We looked for a crystal among 16 crystals that contain phosphorus whose elastic constant C12 is 40.8 GPa, with a tolerance of 4.0 GPa. Each candidate was calculated in turn with SevenNet-l3i5 in SevenNet.

For each candidate, the volume per atom is known from previous calculations:

```json
[
  {"candidate": "CdPbP2", "structure": "P-4m2", "volume per atom (Å³)": 28.4},
  {"candidate": "GaIn4As4P", "structure": "R3m", "volume per atom (Å³)": 27.8},
  {"candidate": "MnNiP2", "structure": "P-3m1", "volume per atom (Å³)": 12.5},
  {"candidate": "Al2GaIn2P5", "structure": "R3m", "volume per atom (Å³)": 22.9},
  {"candidate": "Ga6Sb3As2P", "structure": "P31m", "volume per atom (Å³)": 26.0},
  {"candidate": "GaB2SbP2", "structure": "P3m1", "volume per atom (Å³)": 16.4},
  {"candidate": "MgOsP2", "structure": "R3m", "volume per atom (Å³)": 20.7},
  {"candidate": "Al2InP3", "structure": "P3m1", "volume per atom (Å³)": 22.5},
  {"candidate": "Ga2SbP", "structure": "P-4m2", "volume per atom (Å³)": 24.9},
  {"candidate": "Ta2AsP", "structure": "P-6m2", "volume per atom (Å³)": 16.9},
  {"candidate": "YP", "structure": "rock salt", "volume per atom (Å³)": 22.9},
  {"candidate": "GaInP2", "structure": "R3m", "volume per atom (Å³)": 23.6},
  {"candidate": "YCd4PO4", "structure": "P4/mmm", "volume per atom (Å³)": 16.9},
  {"candidate": "Mg3Ag2P2Se", "structure": "P4/mmm", "volume per atom (Å³)": 18.6},
  {"candidate": "Mn3Ni3AsP2", "structure": "P-6", "volume per atom (Å³)": 11.9},
  {"candidate": "Ga2AsP", "structure": "I-42d", "volume per atom (Å³)": 22.1}
]
```

Earlier results for crystals that contain phosphorus show that those with a larger volume per atom mostly have a lower elastic constant C12. We used this to guide which candidate to try. The first candidate is Ta2AsP, and its elastic constant C12 comes out as 77.5 GPa. The value is above the target, so we picked Ga2AsP, which has a larger volume per atom (22.1 Å³). Its result is 50.4 GPa. A linear estimate based on the last two results gives a volume per atom of about 23.9 Å³. Of the remaining crystals, GaInP2 is closest at 23.6 Å³, and its result is 32.9 GPa. The value is below the target, so we picked Al2InP3, which has a smaller volume per atom (22.5 Å³). Its result is 40.8 GPa. That is close enough, so this is the one.